Mean nearest-neighbour distance of Co7Cu2Ag3 (P3m1) as a function of pressure

At what pressure does the mean nearest-neighbour distance of Co7Cu2Ag3 (P3m1) reach 2.477 Å, within 0.002 Å? Calculations with PBEsol in GPAW 26.7.0 are used to answer this. The available settings are limited to 0, 2.5, 5 and 10 GPa.

We start at 0 GPa, which gives 2.495 Å. The value so far is too high. Since pressure usually brings the atoms closer together, the next setting is 2.5 GPa, which gives 2.485 Å. A linear estimate from the last two runs places the target near 4.5 GPa. The closest setting that can be run is 5 GPa, and it gives 2.476 Å. The target value 2.477 Å is reached within the tolerance, which ends the search.